At what pressure does Al2CuIr (P4/mmm) have a minimum optical phonon frequency of 134.9 cm⁻¹, within 0.6 cm⁻¹? PBEsol runs in VASP 6.6.1 are used to find out. The available settings are 0, 2, 4 and 8 GPa, and nothing in between can be run.

At 0 GPa, the first result is 122.7 cm⁻¹. Already at an end of the range, the first run gave a value that is too low. That leaves settings on one side only. Next is 2 GPa, which gives 126.1 cm⁻¹.

Drawing a straight line through the last two results puts the target at about 7.2 GPa. The run at 8 GPa, the nearest setting, gives 135.0 cm⁻¹. That is within the tolerance of the target, so the search ends.